Finding the pressure that gives Mg2Pb (antifluorite) a target volume per atom

The question here is at which pressure the volume per atom of Mg2Pb (antifluorite) reaches 23.1 Å³, within 0.2 Å³, and we answer it with r2SCAN calculations in VASP 6.6.1. The settings open to us are 0, 2, 4 and 8 GPa, and no runs are possible in between.

The search begins at 0 GPa, where the value is 26.5 Å³. Our current value is too high. Physics points the way here: pressure lowers the volume per atom. Following that, we moved to 4 GPa and obtained 24.4 Å³.

A straight line through the last two runs reaches the target at about 6.5 GPa. The nearest available setting is 8 GPa, and it gives 23.0 Å³. That is close enough to the target of 23.1 Å³, and no further runs are needed.